CaLiAlAg (F-43m): pressure required for a target mean nearest-neighbour distance

We seek the pressure at which the mean nearest-neighbour distance of CaLiAlAg (F-43m) reaches 2.84 Å within 0.01 Å, using calculations with PET-OMAD-S in UPET. Calculations are available only at 0, 2.5, 5, 7.5 and 10 GPa.

The calculation at 10 GPa comes first and gives 2.78 Å. The value so far is too low. Since pressure usually brings the atoms closer together, the next setting is 7.5 GPa, which gives 2.81 Å. A straight line through the last two runs reaches the target at about 5.0 GPa. The nearest available setting, 5 GPa, gives 2.84 Å. The result matches the target of 2.84 Å within tolerance, and no further runs are needed.